You wanted to know at which biaxial strain in the (100) plane LiBeAs (P4/nmm) has a lattice thermal conductivity at 300 K of 12.2 W/(m K), to within 0.5 W/(m K). I ran PBEsol in VASP 6.6.1 at several settings to find out. Keep in mind that the calculations can only be done at -3, -1.5, 0, +1.5 and +3 %.

First I tried 0 % and got 10.0 W/(m K).
Too low, but with only one run I couldn't tell which way to move. A second run at -3 % gave 15.4 W/(m K).
A linear estimate from the last two runs gives about -1.2 %. Running at -1.5 %, the nearest setting available, gave 12.3 W/(m K).
Since that falls inside the tolerance, no further runs were needed. In total it took three runs.